Among 11 crystals that contain arsenic, the one with a band gap of 1.29 eV, within 0.06 eV, is sought. The band gap is calculated with vdW-DF-C09 in SIESTA 5.4.2 for one candidate at a time. The geometries are those obtained from an earlier relaxation with PBEsol. For all candidates, the mean atomic mass is available in advance, as listed below.

| candidate | structure | mean atomic mass (u) |
|---|---|---|
| InAs | rock salt | 95 |
| Al5InAs6 | Pmm2 | 58 |
| AlGa3AsP3 | R3m | 50 |
| GaIn2As3 | Cc | 87 |
| In2AsN | P4/mmm | 80 |
| ZrAsN2Cl | I-4m2 | 46 |
| Al3In5AsP7 | Cm | 59 |
| Ga3AsP2 | I-4m2 | 58 |
| LuAgAs4O12 | P-1 | 43 |
| Al4AsP3 | Pm | 34 |
| GaIn2AsP2 | Imm2 | 73 |

Candidates are selected using a trend found in earlier results for crystals that contain arsenic: those with a higher mean atomic mass mostly have a smaller band gap.

A first calculation is made for Ga3AsP2, yielding 1.40 eV. The last result exceeds the target. A candidate with a higher mean atomic mass is therefore calculated: Al3In5AsP7 (59 u), which yields 1.30 eV. This crystal is therefore accepted as the one looked for, and the search is concluded.